Biaxial strain in the (001) plane and the volume per atom of NaMgAs (P4/nmm)

Problem: determine the biaxial strain in the (001) plane that gives NaMgAs (P4/nmm) a volume per atom of 22.6 Å³ ± 0.1 Å³. Method: optB86b-vdW, as run in VASP. Only the settings -2.25, -1.5, -0.75 and 0 % can be computed.

Starting at −1.5 %, the calculation gives 22.4 Å³.

The current value is too low, and stretching a crystal usually gives it more volume. Accordingly, 0 % is chosen next. It gives 22.9 Å³.

A straight line through the last two runs reaches the target at about −0.90 %. The nearest available setting is −0.75 %, which gives 22.6 Å³.

The target is reached within the tolerance after three runs, and the search ends here.